The task is to find the share of Si replaced by Ge at which the formation energy of Ti3Co2NiSi3 (Amm2) reaches −0.6756 eV/atom, within 0.0090 eV/atom. We answer it with SevenNet-0 calculations in SevenNet. Here the available settings are 0, 33.3, 66.7 and 100 %, and results exist for no others.

The search opens with a run at 0 %, which gives −0.8473 eV/atom. We started at one end of the available settings, and the value there is too low. Only the settings on the opposite side can help, so the next run uses 66.7 % and yields −0.7325 eV/atom. A linear estimate based on the last two runs gives about 100 %. The nearest possible setting, 100 %, yields −0.6710 eV/atom. That is close enough to the target, and the search is complete after three runs.